## Picking a crystal with a given minimum optical phonon frequency from crystals of space group I-4

We are looking for a crystal among 10 crystals of space group I-4 with a minimum optical phonon frequency of 133.7 cm⁻¹, give or take 3.0 cm⁻¹. Each candidate is calculated in turn with PBEsol in VASP 6.6.1. From previous calculations, we already know the mean nearest-neighbour distance of every candidate. They are listed below.

| candidate | mean nearest-neighbour distance (Å) |
|---|---|
| BPS4 | 1.9459 |
| YPS4 | 2.1697 |
| CaAl2Se4 | 2.4713 |
| VAlS4 | 2.1671 |
| SnSiO4 | 1.6861 |
| Al4SbAs2P | 2.4461 |
| Si4GeC5 | 1.8945 |
| VAlSe4 | 2.3007 |
| LiGeBSe4 | 2.1759 |
| VAlTe4 | 2.5176 |

Earlier results for crystals of space group I-4 show that those with a larger mean nearest-neighbour distance mostly have a lower minimum optical phonon frequency. We use that to pick the next candidate.

Starting with VAlS4, we get 88.5 cm⁻¹.

The result is below the target, so we move to a smaller mean nearest-neighbour distance and try BPS4, at 1.9459 Å. It gives 133.2 cm⁻¹.

This crystal meets the target of 133.7 cm⁻¹ within the tolerance, and the search ends.